### Locating a prescribed substitution energy within bromine-doped crystals

The aim is to find, among 11 bromine-doped crystals, one with a substitution energy of 2.444 eV, within 0.100 eV. Candidates are calculated one after the other with r2SCAN in the unnamed plane-wave code.

Earlier calculations give the change in volume per atom of each candidate:

```
candidate    crystal structure                      defect  change in volume (%)
Zn3CdTe2SeS                 Cm  Br-doped, cell of 32 atoms                 3.119
ZnS                     P6_3mc  Br-doped, cell of 32 atoms                 2.929
CuAsS                     Pnma  Br-doped, cell of 24 atoms                 2.923
HfC                  rock salt  Br-doped, cell of 32 atoms                 3.676
Ga2Ag2TeS3                  C2  Br-doped, cell of 32 atoms                 2.570
Na3ClO                   Pm-3m  Br-doped, cell of 40 atoms                 0.593
Sn3Te2Se                 P-3m1  Br-doped, cell of 24 atoms                 2.016
Ni3Se4                    C2/m  Br-doped, cell of 28 atoms                 1.194
Ag3AsS4                 Pmn2_1  Br-doped, cell of 32 atoms                 1.032
Pb4TeSeS2                  R3m  Br-doped, cell of 32 atoms                 1.135
BeO                   P4_2/mnm  Br-doped, cell of 64 atoms                 4.776
```

For bromine-doped crystals, earlier results link a larger change in volume per atom to a higher substitution energy in most cases. Candidates are chosen with this in mind.

1. Run 1: Br-doped Ga2Ag2TeS3, with a substitution energy of 1.397 eV.
2. Since the value is below the target, the search moves to a larger change in volume per atom. Br-doped ZnS, at 2.929 %, yields 2.462 eV.

The crystal meets the criterion, so no further candidate is needed. Total: two runs.